SrGaGeH (P3m1): adjusting share of Ge replaced by Si to reach a chosen lattice parameter a

We determine the share of Ge replaced by Si for which the lattice parameter a of SrGaGeH (P3m1) equals 4.1695 Å within 0.0020 Å, and we do so by running PBEsol calculations in GPAW. Only the settings 0, 33.3, 66.7 and 100 % are open to us for calculations.

The first run, at 33.3 %, gives 4.1976 Å. This is too high, and one run does not show which way to move, so we make a second run at 0 %. It gives 4.2115 Å. Since the last step moves the result away from the target, we turn around and run at 100 %. It yields 4.1707 Å. The search stops here, with three runs in total, because this value matches 4.1695 Å closely enough.